This search looked among 13 crystals of space group I-42m for one with a minimum direct gap of 1.3 eV, within 0.2 eV. Candidates were calculated one after another using HSE06 in the unnamed plane-wave code. All crystal structures came from an earlier relaxation with PBE. The mean atomic mass of every candidate was already known and is listed below.

| candidate | mean atomic mass (u) |
|---|---|
| SrCaHf2O6 | 58 |
| SrCaSn2O6 | 46 |
| SrTi2PbO6 | 49 |
| Na3VO4 | 23 |
| Cu2ZnSnS4 | 55 |
| Zr3HfS8 | 59 |
| CdCu2SnS4 | 61 |
| Zn2InCuSe4 | 78 |
| Na3BiO4 | 43 |
| Na3PO4 | 20 |
| ZnAg2SnS4 | 66 |
| SrTi2SnO6 | 40 |
| SrCaTi2O6 | 32 |

Earlier results for crystals of space group I-42m showed that those with a higher mean atomic mass mostly had a smaller minimum direct gap. This guided the choice of candidates.

SrCaSn2O6 was taken as the first candidate. Its minimum direct gap was 3.3 eV.

The value exceeded the target, so the search moved to a higher mean atomic mass, taking ZnAg2SnS4 (66 u). It gave 1.2 eV.

This crystal satisfied the target within the tolerance, and no further candidates were checked.